The search ran over 9 crystals that contain oxygen, looking for a degree of spin polarisation near the Fermi level of 27.75 % within 3.00 %. Candidates were calculated one after another with r2SCAN in the unnamed code. The geometries came from an earlier relaxation with PBEsol. This was the mean atomic mass we already knew for each candidate:

<table>
<tr><th>candidate</th><th>structure</th><th>mean atomic mass (u)</th></tr>
<tr><td>Ba2VMnO6</td><td>P4/mmm</td><td>47.7</td></tr>
<tr><td>TaRuO4</td><td>Cmmm</td><td>57.7</td></tr>
<tr><td>SrHfTi2O6</td><td>R32</td><td>45.8</td></tr>
<tr><td>VO2</td><td>P4_2/mnm</td><td>27.6</td></tr>
<tr><td>KLaCrO3</td><td>Imm2</td><td>46.3</td></tr>
<tr><td>VSbO4</td><td>I-4m2</td><td>39.4</td></tr>
<tr><td>VCrO3</td><td>R3c</td><td>30.2</td></tr>
<tr><td>MgZnCuO3</td><td>P3m1</td><td>33.5</td></tr>
<tr><td>KCrBiO3</td><td>Imm2</td><td>58.0</td></tr>
</table>

Earlier results for crystals that contain oxygen showed that those with a higher mean atomic mass mostly had a lower degree of spin polarisation near the Fermi level. We used that to guide the choice. Our first calculation was for VCrO3 and gave a degree of spin polarisation near the Fermi level of 100.00 %. Since the result was above the target, we moved to a higher mean atomic mass and took KCrBiO3 (58.0 u), which gave 25.81 %. That result met the target, and we were done after two runs.